Which of 16 crystals of space group Cmmm reaches a transverse speed of sound of 4.0 km/s within 0.1 km/s? We answer this by calculating each candidate in turn with MACE-MPA-0 in MACE 0.3.16.

The following table collects the volume per atom of the candidates, taken from earlier calculations.

| candidate | volume per atom (Å³) |
|---|---|
| Mn3Zn2Au | 14.72 |
| FeCo2Ni | 11.19 |
| ZrSi3O8 | 9.23 |
| MgBi2O6 | 13.59 |
| TaRuO4 | 11.62 |
| KLiTa2S6 | 21.78 |
| GaFe2B2 | 8.98 |
| ScNi4Pt | 13.85 |
| VGaO4 | 10.32 |
| ZrHf3N4 | 11.80 |
| TiNbIr2O8 | 11.43 |
| SrPd4Pt | 19.24 |
| CeNi4Sn | 15.56 |
| TaNb3O8 | 12.20 |
| NbAlO4 | 10.70 |
| Ir2RuWO8 | 11.32 |

The search draws on earlier results for crystals of space group Cmmm, in which the transverse speed of sound is mostly lower where the volume per atom is larger. We begin with CeNi4Sn, which gives 2.4 km/s. Too low. The next candidate, ZrSi3O8, has a smaller volume per atom (9.23 Å³) and yields 5.8 km/s. A linear estimate from the last two results suggests a volume per atom of about 12.58 Å³. Among those left, TaNb3O8 is closest with 12.20 Å³. Its result is 3.4 km/s. From a linear estimate, the target lies at a volume per atom of about 11.46 Å³. Among the candidates left, TiNbIr2O8 is closest with 11.43 Å³, giving 3.0 km/s. TiNbIr2O8 breaks the rule of thumb, since its result moves away from the target. Other factors besides the volume per atom matter, so the search continues. Since the value lies below the target, we choose a smaller volume per atom and calculate VGaO4 (10.32 Å³), which gives 4.1 km/s. It is the crystal the search is after, so no further candidate is checked.